The search covers 13 crystals that contain arsenic, looking for a Young's modulus of 75.14 GPa with a tolerance of 2.00 GPa. Each candidate is calculated separately with SevenNet-0 in SevenNet 0.13.0. The following table collects the volume per atom of each candidate from earlier calculations.

| candidate | volume per atom (Å³) |
|---|---|
| AlGa2AsP2 (Cm) | 21.70 |
| LaAs (P6_3/mmc) | 36.23 |
| Ca3GeAs (Pm-3m) | 33.63 |
| Al4BSb2As3 (Imm2) | 23.34 |
| Ga3InAs2P2 (Fmm2) | 23.39 |
| Al3BSb2As2 (Pmm2) | 23.35 |
| InAg5AsO6 (P312) | 13.92 |
| Al4As3P (Amm2) | 22.79 |
| AlIn2SbAs2 (Imm2) | 29.63 |
| NbAsP (Cm) | 17.64 |
| Y4As3F3 (P2/m) | 23.57 |
| Ga3SbAsP (Imm2) | 24.37 |
| Al2GaAsP2 (Cm) | 21.70 |

The choice is guided by earlier results for crystals that contain arsenic: in these, a larger volume per atom mostly comes with a lower Young's modulus.

LaAs comes first and gives 26.89 GPa. The value is too low, which points to a smaller volume per atom. The next candidate, Al4As3P at 22.79 Å³, gives 95.08 GPa. From a linear estimate, the target should correspond to a volume per atom of about 26.72 Å³. Next is Ga3SbAsP, whose volume per atom of 24.37 Å³ is nearest to that, giving 58.21 GPa. A linear estimate from the last two results places the target near a volume per atom of 23.64 Å³. The closest remaining candidate is Y4As3F3 (23.57 Å³), which yields 58.74 GPa. The next candidate, Al4BSb2As3, has a smaller volume per atom of 23.34 Å³, chosen because the last result was too low. Its result is 75.62 GPa. The search therefore ends here, with this crystal as the one sought.